This search goes through 12 crystals that contain copper to find one with a Debye temperature of 258.9 K, within 6.0 K. The Debye temperature is calculated with MACE-MPA-0 in MACE, one candidate at a time.

We already know the mean atomic mass of all candidates. It is listed below.

| candidate | mean atomic mass (u) |
|---|---|
| Li4Cu2GeSb (P-4m2) | 44 |
| Ba2LaNbCu2O8 (P4/mmm) | 54 |
| Sr4CoCuN4 (C2/m) | 53 |
| Co2NiCu3Ir2 (P2) | 94 |
| ScGaCu2O4 (P-6m2) | 38 |
| Cu2AgPt (P4mm) | 108 |
| CoCu2 (CdI2 type) | 62 |
| Co9Cu (Amm2) | 59 |
| Ga3CuP2Te2 (P-4m2) | 74 |
| TiCu2 (P6/mmm) | 58 |
| Al4CuIr (P4/mmm) | 61 |
| La2TiCuO6 (Fm-3m) | 49 |

Since earlier results for crystals that contain copper show that a higher mean atomic mass mostly comes with a lower Debye temperature, the mean atomic mass gives us a hint about where to look.

We begin with La2TiCuO6. Its calculated Debye temperature is 403.9 K. That is too high, so next is a crystal with a higher mean atomic mass: Co2NiCu3Ir2, at 94 u. It gives 366.2 K. Because the result is too high, we choose Cu2AgPt, whose mean atomic mass of 108 u is higher. Its result is 260.6 K. This crystal matches the target, which ends the search after three runs.